It is to be determined at which pressure a volume per atom of 16.289 Å³ ± 0.100 Å³ is obtained for GaBSbN (Pmm2). rev-vdW-DF2 calculations are run in VASP for this. Only the settings 0, 1.5, 3 and 6 GPa can be used for the runs.

A starting run at 0 GPa yields 17.049 Å³. It is known that pressure lowers the volume per atom. With the current value too high, the search was therefore moved to 3 GPa, which gave 15.713 Å³. A straight line through the last two runs reaches the target at about 1.7 GPa. The nearest available setting, 1.5 GPa, gives 16.287 Å³. The result lies close enough to the target, and no further runs are needed. In total, three runs were made.